The biaxial strain in the (0001) plane at which NbSi5C6 (P3m1) reaches the wanted volume per atom

In this part we want to find the biaxial strain in the (0001) plane at which the volume per atom of NbSi5C6 (P3m1) reaches 11.3 Å³, within 0.1 Å³. To answer this we ran calculations with PBEsol in GPAW. Our choice was restricted to the settings we could actually run, which were -1.6, -0.8, 0, +0.8 and +1.6 %.

At 0 %, the result is 11.0 Å³.
Our current value is too low. From physics we expect that stretching a crystal usually gives it more volume. Following that, we chose +0.8 %, and it gave 11.1 Å³.
The linear estimate from the last two runs is about +2.40 %. We used +1.6 %, the nearest available setting, which gives 11.3 Å³.
This is close enough to 11.3 Å³, and we are done after three runs.